# Screening crystals that contain boron by volume per atom

The search is for a crystal among 13 crystals that contain boron whose volume per atom is 18.76 Å³, within 0.50 Å³. Candidates are calculated one at a time with LDA in CP2K 2026.2.

The candidates and their known mean atomic masses are as follows.

| candidate | structure | mean atomic mass (u) |
|---|---|---|
| MnBN2 | P-6m2 | 23.4 |
| AlBAs2 | P3m1 | 46.9 |
| AlBBiAs | R3m | 80.4 |
| InBSbAs | R3m | 80.6 |
| AlB5Sb2N4 | Cm | 31.7 |
| GaBSbP | P3m1 | 58.3 |
| ScBP2 | P3m1 | 29.4 |
| InBN2 | P-62m | 38.4 |
| Cr3GaB4 | Pmmm | 33.6 |
| B2SbP3 | Cmcm | 39.4 |
| AlB7PN7 | Imm2 | 14.5 |
| Al2GaB3As6 | P3m1 | 50.5 |
| GaB2AsN4 | Pm | 27.8 |

The choice of candidates rests on earlier results for crystals that contain boron: in these, a higher mean atomic mass usually comes with a larger volume per atom.

The calculation for the first candidate, InBSbAs, yields 20.41 Å³. To bring the value down, a crystal with a lower mean atomic mass is needed. AlBBiAs, with 80.4 u, gives 21.18 Å³. The result for AlBBiAs moved away from the target, against the rule of thumb, so the mean atomic mass is not all that counts. The search goes on. Since the value is too high, Al2GaB3As6 is chosen next for its lower mean atomic mass of 50.5 u. It yields 17.57 Å³. A straight line through the last two results puts the target at a mean atomic mass of about 60.4 u. Among the crystals left, GaBSbP comes nearest, with 58.3 u, and it gives 18.58 Å³. With 18.58 Å³, GaBSbP meets the target of 18.76 Å³. The search took four runs.